## Adjusting biaxial strain in the (001) plane to reach a chosen mean nearest-neighbour distance in ScTaPb2O6 (Pmm2)

Question: at which biaxial strain in the (001) plane does the mean nearest-neighbour distance of ScTaPb2O6 (Pmm2) reach 2.0769 Å, within 0.0009 Å? Calculations with PBEsol in CP2K are used to find out. Runs can be done only at -1, -0.5, 0, +0.5 and +1 %.

First run at +0.5 %: 2.0730 Å.

Stretching a crystal usually moves its atoms apart. With the value too low, that points to +1 % as the next setting. Result: 2.0764 Å.

That is within the tolerance of the target, so the search stops here.